The maximum zone-centre phonon frequency without LO shift across crystals of three elements: finding a match

Here the question is which crystal among 16 crystals of three elements reaches a maximum zone-centre phonon frequency without LO shift of 712.0 cm⁻¹, within 60.0 cm⁻¹. We calculate the maximum zone-centre phonon frequency without LO shift candidate by candidate with r2SCAN in VASP 6.6.1. Earlier calculations already give the volume per atom for each candidate, as listed in the following table.

```
candidate                 volume per atom (Å³)
ScIn5N6 (P-4m2)                         15.462
B2SbP (P-4m2)                           14.650
Ga4As3P (P-43m)                         22.103
Mg3BN3 (P4/mmm)                         10.614
GaInSb2 (P3m1)                          32.061
ZrPdSi (Pnma)                           16.427
Hg3TeS2 (I-4m2)                         29.113
Ga2SbAs3 (P3m1)                         26.560
SrWO3 (cubic perovskite)                12.709
Ca3SnO (Pm-3m)                          22.518
CuPd2Sn (Heusler)                       15.445
MgCd3O4 (P-4m2)                         15.192
MgIr2Ge (Heusler)                       14.113
Cd2TeS (R3m)                            30.193
Ca2MgSe3 (P-3m1)                        24.205
CaCN2 (R-3m)                            14.561
```

The choice of candidates is guided by earlier results for crystals of three elements, in which a larger volume per atom mostly comes with a lower maximum zone-centre phonon frequency without LO shift.

Our first choice is CaCN2. Its maximum zone-centre phonon frequency without LO shift is 2102.0 cm⁻¹.

Too high. A crystal with a larger volume per atom should bring us closer, so we try GaInSb2 with 32.061 Å³, which gives 205.8 cm⁻¹.

From the last two results, a linear estimate gives a volume per atom of roughly 27.389 Å³. Among the candidates left, Ga2SbAs3 is nearest with 26.560 Å³. The result is 276.8 cm⁻¹.

That falls short of the target, so we move to Ga4As3P, which has a smaller volume per atom of 22.103 Å³. The calculation gives 342.9 cm⁻¹.

Because the value is below the target, we look for a smaller volume per atom and take ZrPdSi (16.427 Å³). Its result is 360.3 cm⁻¹.

Since we are below the target, the next candidate should have a smaller volume per atom. We choose B2SbP, whose volume per atom is 14.650 Å³, and get 711.1 cm⁻¹.

The search among the crystals is complete, since this one meets the target of 712.0 cm⁻¹.